We want the in-plane stress of AgAu2N (P4/mmm) at -1.409 GPa, within 0.300 GPa. Calculations with PBEsol in GPAW tell us which biaxial strain in the (001) plane achieves this. We treat the settings as a discrete list: -1, -0.5, +0.5 and +1 %. A run at any value outside this list is not possible.

Our first setting is +1 %. It gives 2.520 GPa. So far the result is too high. We know that more stretching needs more tensile stress. This points us to +0.5 %, and the run there gives 1.307 GPa. We fit a straight line to the last two runs and read off about -0.62 %. The run at -0.5 %, nearest to that, gives -1.409 GPa. With this value inside the tolerance, the search is complete after three runs.